For Zr2HfTiSi4 (Pm), we search for the biaxial strain in the (100) plane that gives a mean nearest-neighbour distance of 2.5726 Å, within 0.0010 Å. Each run uses MACE-MPA-0 in MACE 0.3.16. The workflow accepts only 0, +0.8, +1.6 and +2.4 % as settings, so the answer has to come from this list.

The first run, at +0.8 %, gives 2.5572 Å.

With the value too low, we turn to +1.6 %, because stretching a crystal usually moves its atoms apart. This run gives 2.5650 Å.

Fitting a straight line to the last two runs puts the target near +2.38 %. We take +2.4 %, the closest setting, which yields 2.5722 Å.

That is close enough to the target of 2.5726 Å, and the search ends.